# Finding a crystal with a chosen Young's modulus among crystals that contain lanthanum

Candidates are calculated one after another until one has a Young's modulus of 51.8 GPa, within 1.0 GPa. The pool holds 9 crystals that contain lanthanum. The method is rev-vdW-DF2 in CP2K.

The table below lists one value per candidate. That value is the volume per atom, taken from earlier calculations.

| candidate | structure | volume per atom (Å³) |
|---|---|---|
| LaPd3 | Cu3Au type | 18.9 |
| LaSnPb2 | P4/mmm | 30.6 |
| LaPb3 | Cu3Au type | 31.3 |
| LaSn2Pb | P4/mmm | 29.8 |
| LaZn | CsCl type | 26.6 |
| LaIn3 | Cu3Au type | 27.3 |
| La4Se3S | Pm-3m | 27.7 |
| LaH2 | fluorite | 15.0 |
| LaSn3 | Cu3Au type | 29.0 |

Earlier results for crystals that contain lanthanum show a trend. Those with a larger volume per atom mostly have a lower Young's modulus. This guides the choice of candidate.

Candidate one is LaPd3. The calculated value is 128.4 GPa. The value is too high. The search moves to a larger volume per atom. For LaPb3, with 31.3 Å³, the result is 48.8 GPa. The last two results, joined by a straight line, suggest a volume per atom of about 30.8 Å³. Among those left, LaSnPb2 (30.6 Å³) is closest, and it gives 51.9 GPa. With this result the search is complete after three runs. This crystal is the answer.